We want to find the strain along [001] under uniaxial stress at which ScInN2 (P-4m2) has a volume per atom of 15.396 Å³, within 0.006 Å³. The runs are done with PBE in ABINIT. Keep in mind that calculations are available only at -1.2, 0, +1.2 and +2.4 %, so the answer has to be one of these settings.

A first run at 0 % gives 15.313 Å³. So far the result is too low. Recall that stretching a crystal usually gives it more volume. Following that, we try +2.4 % next and obtain 15.395 Å³. This meets the target of 15.396 Å³ within the tolerance, so no further runs are needed.